Question: at which biaxial strain in the (001) plane does the mean nearest-neighbour distance of ZnSn3O4 (Pmm2) reach 2.107 Å, within 0.001 Å? Answered by calculations with PBE+D3(BJ) in GPAW. Settings that can be run are limited to -2.25, -1.5, -0.75 and 0 %.

Starting at 0 %, the result is 2.118 Å. The value is too high. Stretching a crystal usually moves its atoms apart, so the search moves to -0.75 %, which gives 2.113 Å.

The last two runs, joined by a straight line, put the target near -1.65 %. At -1.5 %, the nearest setting, the result is 2.107 Å. That meets the target 2.107 Å within tolerance. Search stopped after three runs.

Each of the runs above appears in the following table, earliest first.

| strain (%) | mean nearest-neighbour distance (Å) |
|---|---|
| 0 | 2.118 |
| -0.75 | 2.113 |
| -1.5 | 2.107 |